# Finding the strain along [001] under uniaxial stress that gives Ba4NaBi3O (I4/mcm) a chosen volume per atom

The volume per atom of Ba4NaBi3O (I4/mcm) is to be brought to 37.223 Å³, within 0.030 Å³, by choosing the strain along [001] under uniaxial stress. MACE-MPA-0 calculations in MACE are used. Calculations are available only at 0, +1, +2 and +3 %.

A first calculation at 0 % yields 36.947 Å³. So far the value was too low. The search moved to +2 % because stretching a crystal usually gives it more volume. This run gave 37.175 Å³. The target is still further on. The next run is made at +3 %. It gives 37.302 Å³. Between the neighbouring settings +2 % and +3 %, the result crosses the target of 37.223 Å³. Both results remain outside the tolerance. Of the two, +2 % comes closest, with 37.175 Å³. By a straight line, the target would be reached at about +2.4 %.